I go through 12 crystals that contain gallium one by one, calculating the formation energy with PBE+D3(BJ) in the unnamed code, until one is within 0.0100 eV/atom of −0.4890 eV/atom. For each candidate the mean nearest-neighbour distance is already known from earlier calculations, as follows.

```
candidate,structure,mean nearest-neighbour distance (Å)
Ga12Te9SeS2,P31m,2.5262
ScGaN2,P-4m2,2.0114
GaS,zinc blende,2.5234
GaIn3Se2S2,P3m1,2.5552
Ga6Se5S,Cm,2.4337
Ga12Te9Se2S,P31m,2.5292
GaBiTeSe2,R3m,2.7944
GaInTe2,P6_3mc,2.6954
Al2GaTl3TeSe5,Cm,2.5189
Ga3InSe3S,P3m1,2.4840
AlGa3In4Se6S2,P3m1,2.5361
Ga6TeSe3S2,Cm,2.4395
```

I go by a trend from earlier results for crystals that contain gallium: the ones with a larger mean nearest-neighbour distance mostly also have a higher formation energy. The first crystal I calculate is Ga6Se5S, with a formation energy of −0.5867 eV/atom. The result is too low. Next is Al2GaTl3TeSe5, with a mean nearest-neighbour distance of 2.5189 Å, which is larger. It gives −0.3820 eV/atom. Linear estimate: a mean nearest-neighbour distance of about 2.4744 Å. Among the remaining crystals Ga3InSe3S comes closest at 2.4840 Å. It gives −0.5523 eV/atom. No match found. I made three runs in total. The data so far and the search rule suggest the crystal should have a mean nearest-neighbour distance from 2.4840 Å to 2.5189 Å, but every candidate left untried falls outside that range. The closest was Ga3InSe3S (−0.5523 eV/atom).